The band gap of crystals of space group Pmc2_1 and a search for a target value

We look for a band gap of 1.89 eV, within 0.04 eV, among 9 crystals of space group Pmc2_1. The band gap is calculated with LDA in GPAW 26.7.0, one candidate at a time. We did not relax the structures with the same method. That step was done with rev-vdW-DF2.

Here is the mean atomic mass of each candidate. These values are already known.

| candidate | mean atomic mass (u) |
|---|---|
| TiWO5 | 44.5 |
| MoCl2O2 | 39.8 |
| GeSnTeS | 87.8 |
| HfWO5 | 63.2 |
| WMoTe3S | 115.8 |
| WMoO6 | 47.0 |
| Pb2TeSe | 155.2 |
| GeSnSeS | 75.6 |
| Sn2TeSe | 111.0 |

We can lean on earlier results for crystals of space group Pmc2_1. In those, crystals with a higher mean atomic mass mostly had a smaller band gap. The choice follows this trend.

We begin with HfWO5 and get 0.93 eV.

That is too low. So next we pick a crystal with a lower mean atomic mass: TiWO5, at 44.5 u. It gives 1.21 eV.

This is too low, so we go to a crystal with a lower mean atomic mass. That is MoCl2O2, with 39.8 u. Its result is 1.88 eV.

It meets the target within the tolerance. We have found our crystal.